Among 10 molybdenum vacancies, which one has a defect formation energy of 2.893 eV, within 0.100 eV? We calculate the defect formation energy one candidate at a time with rev-vdW-DF2 in VASP.

Here is the outward shift of the neighbours for each candidate, taken from earlier calculations:

```
candidate,crystal structure,defect,mean outward shift of neighbours (Å)
HfMoTeSe3,P3m1,"Mo vacancy, cell of 23 atoms",0.04
Mo2TeSe2S,P3m1,"Mo vacancy (next to 3 S and 3 Se), cell of 23 atoms",0.01
NbWMo2Se8,Pmm2,"Mo vacancy (site 1 of 2), cell of 23 atoms",-0.03
MoTe2,P6_3/mmc,"Mo vacancy, +2% biaxial strain in the (0001) plane, cell of 23 atoms",-0.04
Mo2Te3Se,P3m1,"Mo vacancy (next to 6 Te), cell of 23 atoms",-0.09
TaMoSe2S2,P-6m2,"Mo vacancy, cell of 23 atoms",-0.03
MoTeS,P3m1,"Mo vacancy (site 2 of 4), cell of 35 atoms",-0.01
W2Mo2Te7Se,P3m1,"Mo vacancy (site 2 of 2), cell of 35 atoms",-0.09
WMoS4,P-6m2,"Mo vacancy, cell of 23 atoms",-0.01
Mo2Te3S,P3m1,"Mo vacancy (next to 6 Te), cell of 23 atoms",-0.09
```

For molybdenum vacancies, earlier results show that the outward shift of the neighbours and the defect formation energy mostly rise together, with a larger outward shift of the neighbours going along with a higher defect formation energy, and that guides the search.

First up is the Mo vacancy in NbWMo2Se8, which gives 5.070 eV. The result is too high, so a crystal with a smaller outward shift of the neighbours comes next: the Mo vacancy in Mo2Te3Se, with an outward shift of the neighbours of -0.09 Å. It gives 2.928 eV. So the search stops here, since this crystal is the one we were after, found after two runs.